### Target shear modulus among crystals of space group P6_3mc

The search covers 13 crystals of space group P6_3mc, with a target shear modulus of 124 GPa and a tolerance of 3 GPa. The shear modulus of one candidate at a time is calculated with SevenNet-l3i5 in SevenNet 0.13.0. The table lists the volume per atom of the candidates, as obtained in earlier calculations.

```
candidate   volume per atom (Å³)
Ga2InAs3                    25.8
CdO                         17.1
TiSiO4                      21.0
ZrHfVRe3                    17.3
TaGaC2                      13.3
B4P3N                       10.3
Ga2InP3                     22.7
Mg2Hf3O8                    12.6
Ga2InN3                     13.2
SiSnC2                      13.2
Sr2Li2AlSn                  28.3
CaCdGeP2                    23.9
ZnO                         12.4
```

Among crystals of space group P6_3mc, those with a larger volume per atom have mostly had a lower shear modulus in earlier results, and the search uses this as a guide.

1. First, Ga2InP3 is calculated. Its shear modulus is 35 GPa.
2. With the result too low, the search turns to a smaller volume per atom. B4P3N, with 10.3 Å³, gives 124 GPa.

This crystal therefore meets the criterion, and the search stops after two runs.